Among 8 crystals of space group P6_222, we look for a band gap of 1.90 eV, within 0.10 eV. Calculations with LDA in GPAW handle one candidate at a time. These calculations start from structures relaxed with r2SCAN.

We already know the mean atomic mass of all candidates. Here it is:

```
candidate  mean atomic mass (u)
NbGe2                     79.39
NbSi2                     49.69
SiO2                      20.03
SnO2                      50.24
TaGe2                    108.74
SiSe2                     62.01
CrSi2                     36.06
GeO2                      34.88
```

For crystals of space group P6_222, the mean atomic mass and the band gap tend to move in opposite directions. Earlier results show that a higher mean atomic mass mostly means a smaller band gap. The search follows that hint.

The first calculation is for NbGe2. It yields 0.00 eV. That is too low, so the next candidate should have a lower mean atomic mass. The choice is SnO2, whose mean atomic mass is 50.24 u. It gives 1.92 eV. That result is close enough to the target of 1.90 eV. The search ends with this crystal.